Tuning the strain normal to the plane of NaAlSi (P4/nmm) by adjusting the biaxial strain in the (001) plane

Calculations with PBEsol, run in the unnamed plane-wave code, are used to find the biaxial strain in the (001) plane that brings the strain normal to the plane of NaAlSi (P4/nmm) to 0.509 %, allowing 0.100 % either way. Any answer has to come from a short list, since runs are available at -2, -1, +1 and +2 % and nowhere in between.

The first run, at −2 %, gives 1.174 %.

At this point the value is too high. It is well established that a crystal that is stretched in a plane usually gets thinner across it, so −1 % is the sensible next step. It gives 0.575 %.

That lies within the tolerance, and no further runs are needed.